This search determines the thickness of a film with (0001) faces that gives MgSnO3 (R-3) a mean nearest-neighbour distance of 2.011 Å within 0.003 Å. Each run is a PBEsol calculation in Quantum ESPRESSO. Results can be obtained for 4.7, 9.4, 14.1 and 18.8 Å, and for no setting in between or beyond.

Starting at 18.8 Å, the result is 2.020 Å. The first run used the setting at one end of the range. Its value was too high. Only settings on one side are left, so 14.1 Å is next. It gives 2.012 Å. The value falls inside the tolerance, which ends the search.